We want to find the share of Ir replaced by Rh at which AlIr (CsCl type) has a basal-plane Drude plasma energy of 4.54 eV, give or take 0.03 eV. To get there, we run PBE in VASP. The runs are limited to 0, 33.3, 66.7 and 100 %, with nothing in between.

We start at 0 % and get 4.31 eV. Too low on the first try, and that was at the end of the range, so there is nothing further in that direction. We go to 66.7 %, which comes out at 4.72 eV.

The linear estimate from the last two runs puts the target at about 37 %. At 33.3 %, the nearest option, we get 4.55 eV. That's within the tolerance of the target, so we can stop here.